The task is to pick out, from 14 crystals of space group I-42d, a crystal whose minimum optical phonon frequency is 62.8 cm⁻¹ within 1.0 cm⁻¹. Candidates are run one after another with r2SCAN in the unnamed plane-wave code.

The mean atomic mass of each candidate is already known:

| candidate | mean atomic mass (u) |
|---|---|
| In2BiAs | 128 |
| InCuTe2 | 108 |
| ScCuS2 | 43 |
| ZnBeS2 | 35 |
| AlAuTe2 | 120 |
| GePbAs2 | 107 |
| ZnSnAs2 | 83 |
| GaCuSe2 | 73 |
| CdPbP2 | 95 |
| ScCuTe2 | 91 |
| InAgS2 | 72 |
| GeSnP2 | 63 |
| ScCuSe2 | 67 |
| AlGaBi2 | 129 |

Guide for the search: among crystals of space group I-42d, the mean atomic mass and the minimum optical phonon frequency have mostly moved in opposite directions in earlier results, a higher mean atomic mass going with a lower minimum optical phonon frequency.

For AlGaBi2, taken first, the calculated minimum optical phonon frequency is 40.0 cm⁻¹. Going to a lower mean atomic mass because the value is too low: CdPbP2, mean atomic mass 95 u, result 50.1 cm⁻¹. From a linear estimate the target should lie at a mean atomic mass of about 52 u. The nearest candidate still untried is ScCuS2, at 43 u, which gives 65.4 cm⁻¹. A straight line through the last two results puts the target at a mean atomic mass of about 52 u. Nearest of those left is GeSnP2, at 63 u, and it gives 62.2 cm⁻¹. Match found: this is the crystal that was looked for. Search closed.